Which pressure yields the wanted lattice parameter c in GaAlP2 (P3m1)

At what pressure does the lattice parameter c of GaAlP2 (P3m1) reach 6.1019 Å, within 0.0200 Å? Calculations with LDA in Quantum ESPRESSO 7.5 answer this. Calculations can be done for 0, 5, 10 and 20 GPa and for no other setting.

The first setting tried is 20 GPa. It yields 5.9781 Å. The value so far is too low. Since pressure usually shortens the lattice parameters, the next setting is 10 GPa. It gives 6.1026 Å. Close enough to the target of 6.1019 Å. The search ends after two runs. By interpolation, the exact target of 6.1019 Å lies at about 10.06 GPa.